It is to be found which of 11 crystals that contain rhodium reaches a density of states near the Fermi level of 0.369 states/eV per atom to within 0.020 states/eV per atom. For this, r2SCAN calculations in VASP are run on one candidate at a time. Before the values were calculated, the structures were relaxed with PBEsol.

The following table gives the mean atomic mass, already known, for each candidate.

| candidate | mean atomic mass (u) |
|---|---|
| Al4Rh (I4/m) | 42.17 |
| Al3NiRhIr (P3m1) | 72.46 |
| RhRu2 (Cmcm) | 101.68 |
| Fe2CoRh (Cmmm) | 68.38 |
| Al5CoRh4 (P4/m) | 60.55 |
| CoRhAs (P-62m) | 78.92 |
| Al4CuRh (Cmmm) | 45.73 |
| FeRhGe (P-62m) | 77.13 |
| CoRh (P3m1) | 80.92 |
| YRh2 (cubic Laves) | 98.24 |
| MnRhGe (P-62m) | 76.83 |

Among crystals that contain rhodium, a higher mean atomic mass has mostly been found together with a higher density of states near the Fermi level in earlier results. The choice of the next candidate is guided by this.

A first calculation was made for CoRhAs, giving 0.599 states/eV per atom. That is too high, so the next candidate should have a lower mean atomic mass: Fe2CoRh, with a mean atomic mass of 68.38 u. It gives 0.653 states/eV per atom. The result for Fe2CoRh moved away from the target, against the rule of thumb, so the mean atomic mass is evidently not all that counts. The search was continued. Since the result was too high, Al4CuRh was chosen next for its lower mean atomic mass of 45.73 u. A value of 0.365 states/eV per atom was obtained. With this result, the crystal sought is identified, and the search is stopped.